Search over share of N replaced by P for the volume per atom of BN (wurtzite)

Calculations with GFN1-xTB in tblite were used to find the share of N replaced by P at which the volume per atom of BN (wurtzite) came to 8.98 Å³, to within 0.30 Å³. Runs were available for 0, 25, 50, 75 and 100 %, and only for these.

The run at 25 % came first and yielded 7.43 Å³. The first value fell short of the target, and a second run at 75 % was needed to find the direction. It gave 10.43 Å³. A straight line through the last two runs reached the target at about 51 %. The nearest available setting was 50 %, which gave 8.89 Å³. The search ended here, since the result was within the tolerance.